At which strain along [001] under uniaxial stress does the band gap of Si3GeO8 (Pmmm) come to 3.206 eV, within 0.009 eV? We run PBE calculations in SIESTA to find out. We restrict the search to -1.5, -1, -0.5 and 0 %, since the setup allows runs at these settings only.

At -0.5 %, the first calculation yields 3.186 eV.

This is too low, and one run does not show which way to go, so we make a second run at -1 %. It gives 3.233 eV.

Neither -1 % nor -0.5 % reaches the tolerance, although 3.206 eV lies between their results. The search therefore stops with -0.5 % as the nearest setting, giving 3.186 eV, and estimates by a straight line that the target falls at about -0.71 %.